## Finding a crystal with a required volume per atom among crystals of three elements

We wish to identify which of 15 crystals of three elements comes within 0.600 Å³ of a volume per atom of 33.180 Å³. Each candidate is calculated separately in UPET with PET-OMAD-S. We already know the mean atomic mass of all candidates. It is listed below.

```
candidate                  mean atomic mass (u)
Hf3Bi2S3 (P-62m)                         131.20
VRuO4 (Cmmm)                              36.00
AlGaCo2 (Heusler)                         53.64
LaSc3N4 (Cmmm)                            41.23
Si2GeC3 (C2/m)                            27.47
TiWN (P4/nmm)                             81.90
Al3PN2 (Imm2)                             23.32
HfTi3N4 (P4/mmm)                          47.26
Zn3SeS2 (Cc)                              56.54
Si7Ge3Sn4 (R3m)                           63.52
Zn5Te2Se3 (R3m)                           81.90
KHgBr3 (cubic perovskite)                 95.88
TiNb2Si6 (C222)                           44.69
MgAgN (Pnma)                              48.73
Ti2WSi6 (C222)                            49.79
```

For crystals of three elements, earlier results suggest a simple rule: where the mean atomic mass is higher, the volume per atom is mostly larger as well. We let this rule guide the search.

To begin with, we calculate Zn3SeS2 and find a volume per atom of 20.207 Å³.

This is too low, so we next choose a crystal with a higher mean atomic mass: KHgBr3, whose mean atomic mass is 95.88 u. It gives 33.185 Å³.

With this result we have found the crystal we were looking for, and no further candidates need to be examined.